## Thickness of a film with (010) faces as a handle on the density of states near the Fermi level of Ba3Al2Si2 (Immm)

We look for the thickness of a film with (010) faces at which Ba3Al2Si2 (Immm) has a density of states near the Fermi level of 0.694 states/eV per atom, within 0.003 states/eV per atom, using PBEsol in ABINIT 10.8.3. Only the settings 5, 7.5, 10 and 12.5 Å are available for runs.

The search begins with a run at 7.5 Å, which gives 0.757 states/eV per atom.

This is too high, and one run does not tell us which way to go. A second run at 12.5 Å gives 0.695 states/eV per atom.

That is close enough to the target of 0.694 states/eV per atom, and the search stops.